**Which pressure gives AlSbP2Br2 (P2/m) the right lattice parameter a**

At which pressure does AlSbP2Br2 (P2/m) reach a lattice parameter a of 4.60 Å, within 0.01 Å? We answer that by running PBEsol calculations in VASP 6.6.1. The runs are limited to 0, 1, 2, 3 and 4 GPa, with nothing in between.

Our first run is at 4 GPa, and it comes out at 4.51 Å.

So far the result is too low. The physics helps here: pressure usually shortens the lattice parameters. Following that, we pick 2 GPa, which comes out at 4.60 Å.

This result meets the target within the tolerance, and with two runs made, we're finished.